For GaPO4 (P3_121), the share of P replaced by As giving a refractive index of 1.74, with a tolerance of 0.01, was searched for. The calculations were carried out at the PBEsol level using VASP 6.6.1. For this search, computations are limited to the settings 0, 33.3, 66.7 and 100 %.

A first calculation was made at 100 %, yielding 1.78. A value above the target was obtained in the first run, which used a setting at one end of the range. The search is therefore continued on the one remaining side, with 66.7 %. The result is 1.74. This lies within the tolerance, and the search is ended.